To find the biaxial strain in the (001) plane at which BaS2 (C2/c) has a volume per atom of 29.002 Å³ (within 0.040 Å³), I ran a series of PBEsol calculations in VASP. Calculations can only be run at the following settings: 0, +1, +2 and +3 %.

At 0 %, the calculation gives 28.241 Å³. Because stretching a crystal usually gives it more volume, and the current value is too low, the appropriate next step is +2 %. The run there gives 28.779 Å³.

Drawing a straight line through the two most recent points puts the target near +2.8 %, so the next run is at +3 %, the closest setting available, and it yields 29.025 Å³. With the result inside the tolerance, the search stops at this point.